For 13 crystals of space group P-3m1, the question is which one has a density of 6.528 g/cm³ within 0.200 g/cm³. Runs use PET-OMat-S+D3(BJ) with UPET 0.3.1, one crystal at a time.

The candidates and their mean atomic masses, known in advance:

```
candidate  mean atomic mass (u)
AlIn2N3                    49.8
Sn3Se4S2                   81.8
LuScAl2O6                  37.0
Sc2GaN3                    33.6
GaInCu2O4                  47.0
CaMg2N2                    23.3
Sc2AlN3                    26.5
Sc2InN3                    41.1
Cs2TiF6                    47.5
Mg2SiO4                    20.1
Mo2Se3S                    76.8
Gd2O3                      72.5
Al2Se3                     58.2
```

The candidates are crystals of space group P-3m1. Earlier results for crystals of space group P-3m1 indicate that a higher mean atomic mass mostly comes with a higher density, and this guides which candidate is tried.

1. Cs2TiF6 comes first and gives 4.188 g/cm³.
2. Too low: the search moves to a higher mean atomic mass, choosing Mo2Se3S (76.8 u). The result is 6.665 g/cm³.

This crystal is the one that was looked for. No further candidates are checked.